This search goes through 15 crystals that contain nitrogen to find one with a bulk modulus of 69 GPa within 10 GPa. The calculations use MACE-MPA-0 in MACE, one crystal at a time.

The table below gives the volume per atom of the candidates, as obtained in earlier calculations.

| candidate | structure | volume per atom (Å³) |
|---|---|---|
| Al4SbPN2 | Pm | 16.35 |
| Hf3NbN4 | Pmmm | 11.56 |
| La4As3N | Pm-3m | 27.28 |
| WN | NiAs type | 9.94 |
| TaNb4CN4 | P3m1 | 11.05 |
| Zr3HfN4 | I4/mmm | 12.09 |
| Al3BP3N | Amm2 | 15.46 |
| CrMoN2 | R-3m | 9.63 |
| SiSnN2O | Cc | 15.39 |
| YSc2Al2N5 | R-3m | 10.90 |
| Mo2N | P-31m | 12.40 |
| TaNbN | P3m1 | 13.37 |
| HfWN | P3m1 | 13.55 |
| Zr3CN2 | P-3m1 | 12.49 |
| Ti2Cr2CN3 | Cmmm | 8.75 |

Earlier results for crystals that contain nitrogen show that those with a larger volume per atom mostly have a lower bulk modulus. This guides the choice of the next candidate.

The first candidate is Mo2N, and its bulk modulus comes out as 290 GPa. To bring the value down, we go to a larger volume per atom. The candidate Al3BP3N, at 15.46 Å³, gives 101 GPa. From a linear estimate through the last two results, the target lies near a volume per atom of 15.98 Å³. The closest remaining candidate is Al4SbPN2, at 16.35 Å³, which gives 109 GPa. The result for Al4SbPN2 moved away from the target, against the rule of thumb. The volume per atom is evidently not all that counts, and the search continues. Since the value is too high, the next candidate is La4As3N, with a larger volume per atom of 27.28 Å³. Its result is 68 GPa. This crystal therefore meets the requirement, which completes the search.